The aim is to find, among 10 films with (11-20) faces, a crystal whose ionisation energy is 5.75 eV to within 0.09 eV. Candidates were calculated one after another using HSE06 in the unnamed code. The geometries were taken from an earlier relaxation performed with PBEsol.

The table below gives, for each candidate, the band gap obtained in earlier calculations.

| candidate | crystal structure | film | band gap (eV) |
|---|---|---|---|
| Hg5Ge3Sn2S5(11-20) | – | 9 Å, Sn at the surface | 0.88 |
| GaAgBrN(11-20) | R3m | 8.3 Å | 1.68 |
| Hg5Si2Ge3S5(11-20) | – | 9 Å, Si at the surface | 0.87 |
| K2ZnCdBi2(11-20) | P-6m2 | 7.2 Å | 0.77 |
| ZnHgTeSe(11-20) | R3m | 8.6 Å | 1.73 |
| MgZnCdP2(11-20) | – | 8 Å, Cd at the surface | 1.01 |
| LiCuBrCl(11-20) | P3m1 | 7.8 Å | 4.11 |
| MgZnBeP2(11-20) | – | 8 Å, Be at the surface | 1.92 |
| CdPbSeS(11-20) | R3m | 8.3 Å | 2.42 |
| La2MgHfSO5(11-20) | – | 11 Å, S at the surface | 4.23 |

For films with (11-20) faces, earlier results indicate that the ionisation energy is mostly higher where the band gap is larger. The choice of candidates follows this tendency. The value obtained for La2MgHfSO5(11-20), the starting candidate, is 7.71 eV. The next candidate is MgZnBeP2(11-20), selected for its smaller band gap of 1.92 eV, since the previous value was too high. Its result is 5.36 eV. Linear estimate from the last two results: a band gap of about 2.30 eV. The closest remaining candidate is CdPbSeS(11-20), at 2.42 eV. It gives 5.70 eV. Since the value is within the tolerance, this crystal is identified as the one sought, and no further candidates need to be examined.